The target is a pressure of 6.3 GPa for MoS (CsCl type), with a tolerance of 0.3 GPa. The volume per atom is varied between runs, each calculated with r2SCAN in the unnamed plane-wave code. At settings other than 13.108, 15.623, 16.479 and 19.529 Å³, no runs could be done.

Starting at 19.529 Å³, one obtains −12.9 GPa.

The current result is too low, and a smaller volume means a higher pressure. This fixes the side on which the next setting is chosen. At 15.623 Å³ the calculation gives 6.1 GPa.

The result therefore agrees with the target of 6.3 GPa within the tolerance, and no further run is needed.